Among 11 crystals that contain tantalum, the aim was to find one whose formation energy is 0.591 eV/atom, give or take 0.100 eV/atom. Each candidate was calculated in turn with r2SCAN, using the unnamed code. For each candidate, the volume per atom is known from earlier work, and I've listed it below.

```
candidate,structure,volume per atom (Å³)
Ti2Ta,Cmcm,17.57
TiTa,P3m1,17.88
Ta2SiGe4Pb,P-42m,25.92
Ta2Re3,R-3m,15.91
TaAlO4,Pnc2,10.10
Ta2Ni,I4/mcm,15.45
TaGaO4,I4_1/amd,11.03
Ba3Hf2TaO9,P4/mmm,14.28
TiTaNbN3,Amm2,10.47
Ta3Al3N8,Pm,13.27
TaWSiC,P3m1,13.13
```

Past results for crystals that contain tantalum show the volume per atom and formation energy rising together for the most part, with a larger volume per atom generally meaning a higher formation energy. That shaped the order of the search.

TaWSiC was calculated first and gave a formation energy of -0.153 eV/atom. The value falls short, which calls for a larger volume per atom. Ta2Ni, with 15.45 Å³, gave -0.248 eV/atom. The value for Ta2Ni moved away from the target rather than towards it, a sign that the volume per atom alone doesn't decide things. Since the result is below the target, I picked Ti2Ta, whose volume per atom is larger, at 17.57 Å³. It came out at 0.089 eV/atom. Too low, so I moved to a crystal with a larger volume per atom, namely TiTa (17.88 Å³), which gave 0.163 eV/atom. That is too low, so the next candidate had a larger volume per atom: Ta2SiGe4Pb, at 25.92 Å³. It gave 0.646 eV/atom. So this is the crystal in question, and the search ended after five runs.